We go through 12 crystals that contain potassium one at a time, computing the mean nearest-neighbour distance with PET-OMAD-S in UPET, until one lands within 0.06 Å of 3.48 Å.

Known beforehand for all candidates, the mean atomic mass is:

| candidate | structure | mean atomic mass (u) |
|---|---|---|
| K3Cu3Sb2 | R-3m | 68.9 |
| KAg3Cl4 | Pm-3m | 63.1 |
| KI | CsCl type | 83.0 |
| KNbO3 | Pm | 36.0 |
| KCdCl3 | cubic perovskite | 51.6 |
| KNa2S3 | Amm2 | 30.2 |
| KYNiO3 | Imm2 | 39.1 |
| KAg | P4/mmm | 73.5 |
| K3Br2Cl | P3m1 | 52.1 |
| K2NaBiF6 | P4/mmm | 42.4 |
| K8TeSe3 | Pm-3m | 56.4 |
| K3Ag | Cu3Au type | 56.3 |

The choice follows a trend from earlier results: in crystals that contain potassium, the mean atomic mass and mean nearest-neighbour distance mostly rise together, so a higher mean atomic mass points to a larger mean nearest-neighbour distance.

First candidate: KAg3Cl4. Its mean nearest-neighbour distance comes out at 2.81 Å. Too low. We pick KI with a higher mean atomic mass of 83.0 u and obtain 3.66 Å. We fit a straight line to the last two results and find a mean atomic mass of about 78.8 u. Among the rest, KAg (73.5 u) is nearest. It gives 3.45 Å. This crystal is the one the search looks for, so it stops here.